**Picking a crystal by its effective hole mass from crystals of four elements**

Among 14 crystals of four elements, which reaches an effective hole mass of 1.1 mₑ to within 0.1 mₑ? GPAW 26.7.0 calculations with PBEsol, one candidate at a time, will tell. All crystal structures had been relaxed with r2SCAN before these calculations.

Earlier calculations give the following minimum direct gaps for the candidates.

```
candidate    structure  minimum direct gap (eV)
ZnCd2HgS4         P3m1                     0.58
BeAg2SnS4          I-4                     0.90
Al2GaSb2As        Imm2                     0.52
Cd4TeSeS2           Cm                     0.36
ScCuSeS           Pmm2                     1.57
B3SbAsP           P3m1                     1.53
Al4Sb2AsP           Pm                     0.39
ZnAlSbTe           R3m                     1.11
Cd2SiSnP4          I-4                     1.09
Mg2GeSn2O8        C2/m                     1.70
Zn3Cd5Se4S4         Cm                     0.66
CaHfAl2O6          R32                     3.92
Lu2BeP2S         P-6m2                     1.33
LuYTa2O8            C2                     4.15
```

Among crystals of four elements, a larger minimum direct gap has mostly gone with a larger effective hole mass in earlier results, and the search uses this.

Starting with ZnAlSbTe, the effective hole mass comes out at 0.2 mₑ. The result is below the target. We move to a larger minimum direct gap and take Mg2GeSn2O8 (1.70 eV), which gives 6.4 mₑ. The value exceeds the target, so the next candidate has a smaller minimum direct gap. Lu2BeP2S, at 1.33 eV, gives 0.4 mₑ. From the last two results, a linear estimate puts the target near a minimum direct gap of 1.37 eV. The next candidate is therefore B3SbAsP, with 1.53 eV. It gives 0.2 mₑ. B3SbAsP breaks the rule of thumb: its result lies further from the target, so more than the minimum direct gap plays a part. Since that is too low, ScCuSeS, with a larger minimum direct gap of 1.57 eV, is next. Result: 1.1 mₑ. This is the crystal that was looked for. Total: five runs.